This search looks for the biaxial strain in the (110) plane that brings the Poisson's ratio of Na2S (antifluorite) to 0.2711 within 0.0030, using Quantum ESPRESSO with PBEsol. The set of settings that can be run is fixed to -3, -1.5, 0, +1.5 and +3 %.

The first run, at 0 %, gives 0.2448. That is too low, and one run does not tell us which way to go, so we try +3 % next. It gives 0.2167. Drawing a straight line through the last two points puts the target near -2.8 %. We run at -3 %, the closest setting we can use, and get 0.2704. This meets the target within the tolerance. The search took three runs in total.